Sifting through crystals of four elements for a given formation energy

The search here runs through 11 crystals of four elements, looking for a formation energy of −0.93 eV/atom within 0.10 eV/atom. Each candidate is calculated in turn with PBE, using VASP. Each candidate's mean nearest-neighbour distance has been calculated before, and the values are listed below.

```
candidate            mean nearest-neighbour distance (Å)
NaGaBiI (P6_3mc)                                    2.90
Sr2ScNbO6 (P4/mmm)                                  2.15
MgScGaO4 (R3m)                                      1.99
Si2GeSnO8 (Cmm2)                                    1.83
Li2CdSiSe4 (I-4)                                    2.42
Fe3Ni4Pd4Pt (Pmm2)                                  2.58
TiInH2O4 (Pm)                                       1.43
AlGa2InSb4 (P-4m2)                                  2.72
ScTaGe2Pb2 (C2)                                     2.86
Ba2Hf2H3N3 (P-4m2)                                  2.27
AlGa2In2N5 (C222_1)                                 2.01
```

Previous results offer a hint for crystals of four elements: where the mean nearest-neighbour distance is larger, the formation energy is mostly higher too.

A calculation for Fe3Ni4Pd4Pt opens the search and yields −0.09 eV/atom.

Too high, then. Next is Ba2Hf2H3N3, whose mean nearest-neighbour distance of 2.27 Å is smaller, and it yields −0.92 eV/atom.

That matches the target of −0.93 eV/atom, so this crystal is the one sought.